We want the biaxial strain in the (001) plane at which HfTiO4 (Pmmm) has a strain normal to the plane of -0.72 %, to within 0.08 %, and we find it with PET-MAD-S 1.6 calculations in UPET 0.3.1. The choice is limited to the settings that can actually be calculated, namely -2, -1, +1 and +2 %.

We start at +1 % and get -0.38 %. With the current value too high, we can use a simple physical fact. A crystal that is stretched in a plane usually gets thinner across it. Following this, the search moves to +2 % and obtains -0.76 %. This meets the target of -0.72 % within the tolerance, so no further runs are needed. In all, the search took two runs. To hit -0.72 % exactly, interpolation between the runs points to roughly +1.89 %.